Here we look for a crystal among 10 crystals of space group I4/mmm with a minimum direct gap of 2.523 eV, within 0.100 eV, calculating the minimum direct gap with LDA in VASP 6.6.1 candidate by candidate. Before these calculations, all structures had been relaxed with r2SCAN.

To guide the choice, the mean atomic mass is known for all candidates:

| candidate | mean atomic mass (u) |
|---|---|
| Ba3Ga2O6 | 58.86 |
| Li2CN2 | 10.78 |
| Li2La2Si3O10 | 31.53 |
| La2Ag2Si3O10 | 43.40 |
| K2La2Si3O10 | 35.31 |
| Na2La2Si3O10 | 33.41 |
| Ca2SiO4 | 24.61 |
| ZnIn2F4 | 53.00 |
| SiO2 | 20.03 |
| Sc3InN4 | 38.21 |

As a guide, earlier results show that crystals of space group I4/mmm with a higher mean atomic mass mostly have a smaller minimum direct gap.

Starting with Li2CN2, the calculation gives 3.375 eV. To bring the value down, a crystal with a higher mean atomic mass is needed. Ca2SiO4, with a mean atomic mass of 24.61 u, gives 4.938 eV. Ca2SiO4 breaks the rule of thumb, moving away from the target. So the mean atomic mass is only a rough guide, and the search goes on from here. Since the result is above the target, a crystal with a higher mean atomic mass comes next. ZnIn2F4, at 53.00 u, gives 2.564 eV. That matches 2.523 eV within the tolerance, so this crystal is the one sought, found after three runs.